A band gap of 3.35 eV, within 0.10 eV, was sought among 11 crystals of space group Cm by calculating one candidate at a time with r2SCAN in VASP. The crystal structures had previously been relaxed with PBE.

Known values of mean atomic mass for the candidates are given in the table.

```
candidate   mean atomic mass (u)
InAlSb2                       96
TaNbO5                        51
SiGe2Sn                       73
Ga4SbAs5                      78
CsLiH4SO5                     21
Pt8Si7Ge                     114
Lu3GaO6                       69
AlGa4P2N3                     41
MgZn3Cd2O6                    45
Al3InN4                       31
Zn2CdO3                       49
```

The selection was guided by earlier results for crystals of space group Cm, in which a higher mean atomic mass is mostly accompanied by a smaller band gap.

1. The calculation for AlGa4P2N3, taken first, gave 0.38 eV.
2. As the value fell short of the target, CsLiH4SO5, whose mean atomic mass is lower at 21 u, was calculated next and gave 4.95 eV.
3. A straight line through the last two results indicates a mean atomic mass near 28 u. Among those left, Al3InN4 (31 u) is nearest and gave 2.63 eV.

The search was concluded without a match. On the basis of the results obtained and the rule by which the search was guided, the sought crystal would be expected to have a mean atomic mass between 21 u and 31 u, but none of the remaining untried candidates falls in that range. The closest value found was that of Al3InN4, at 2.63 eV.